**A search among crystals of three elements for a given density**

The question here is which of 10 crystals of three elements has a density of 10.1 g/cm³, within 0.2 g/cm³, where the density is calculated with LDA in SIESTA one candidate at a time.

Each candidate's mean atomic mass is known in advance, as shown in the following table.

\begin{tabular}{lrr}
\hline
candidate & structure & mean atomic mass (u) \\
\hline
TaNbSe5 & P2/m & 95.5 \\
NiP4C3 & I-42m & 27.3 \\
SnSbF & P-6m2 & 86.5 \\
CuSiN2 & P-6m2 & 29.9 \\
Pt2Te3S & P3m1 & 134.2 \\
AlCo2Ag3 & P2/m & 78.1 \\
ZnSnO2 & P4mm & 54.0 \\
Al2CuAg & P-6m2 & 56.3 \\
CuBiH4 & Cmmm & 46.1 \\
B2SbAs & R3m & 54.6 \\
\hline
\end{tabular}

For crystals of three elements, earlier results suggest that the mean atomic mass and the density mostly rise together, so those with a higher mean atomic mass tend to have a higher density. This guides the choice.

The search begins with SnSbF, at 7.3 g/cm³. Because the result is too low, we choose Pt2Te3S next, whose mean atomic mass of 134.2 u is higher. Its value is 10.1 g/cm³. This is the crystal we were looking for, so the search ends here, after two runs.